### Search over biaxial strain in the (110) plane for a wanted volume per atom of Ge3Sn (P-4m2)

Calculations with PBEsol in GPAW determine the biaxial strain in the (110) plane that brings the volume per atom of Ge3Sn (P-4m2) to 25.979 Å³ within 0.040 Å³. Runs are possible only at -1, 0, +1 and +2 %.

Starting at 0 %, the result is 25.699 Å³. +1 % comes next, because the value is too low and stretching a crystal usually gives it more volume. It yields 25.988 Å³. That matches 25.979 Å³ within tolerance, and the search stops here, after two runs. Interpolation between runs puts exactly 25.979 Å³ at about +0.97 %.